I want to know at which biaxial strain in the (110) plane the density of InAs (zinc blende) comes to 5.26 g/cm³, within 0.01 g/cm³. To find out, I run SevenNet-l3i5 calculations in SevenNet 0.13.0. I can only run the calculation at the following settings: 0, +0.75, +1.5 and +2.25 %.

My first run is at 0 %. The result is 5.31 g/cm³.

My result is too high at this point. Since stretching a crystal usually lowers its density, the next setting should be +0.75 %. It gives 5.26 g/cm³. This is within the tolerance, so the search ends here.